Candidates from crystals of space group R-3m with a target band gap

The aim is to find, among 15 crystals of space group R-3m, one with a band gap of 0.698 eV, within 0.100 eV. Candidates are calculated one by one with rSCAN in GPAW 26.7.0. All calculations start from structures previously relaxed with PBE.

The mean atomic mass of each candidate is already known and is listed below.

```json
[
  {"candidate": "Si3Ge3N8", "mean atomic mass (u)": 29.6},
  {"candidate": "SnC", "mean atomic mass (u)": 65.4},
  {"candidate": "CaHfH6", "mean atomic mass (u)": 28.1},
  {"candidate": "LiScF4", "mean atomic mass (u)": 21.3},
  {"candidate": "InBN2", "mean atomic mass (u)": 38.4},
  {"candidate": "AlGa", "mean atomic mass (u)": 48.4},
  {"candidate": "GaCuTe2", "mean atomic mass (u)": 97.1},
  {"candidate": "GeC", "mean atomic mass (u)": 42.3},
  {"candidate": "Si5GeN8", "mean atomic mass (u)": 23.2},
  {"candidate": "MgZnO2", "mean atomic mass (u)": 30.4},
  {"candidate": "ScCuTe2", "mean atomic mass (u)": 90.9},
  {"candidate": "Ga2SbP", "mean atomic mass (u)": 73.0},
  {"candidate": "SrHfH6", "mean atomic mass (u)": 34.0},
  {"candidate": "In2SbP", "mean atomic mass (u)": 95.6},
  {"candidate": "ZnSiN2", "mean atomic mass (u)": 30.4}
]
```

In earlier results for crystals of space group R-3m, the band gap is mostly smaller when the mean atomic mass is higher. This is used to choose the next candidate.

Starting with Si5GeN8 gives a band gap of 2.898 eV. This is too high, so the next candidate has a higher mean atomic mass: AlGa, with 48.4 u. It gives 0.000 eV. Joining the last two results by a straight line, the target corresponds to a mean atomic mass near 42.3 u. Next is GeC, at 42.3 u, giving 0.707 eV. This meets the target: GeC, with 0.707 eV.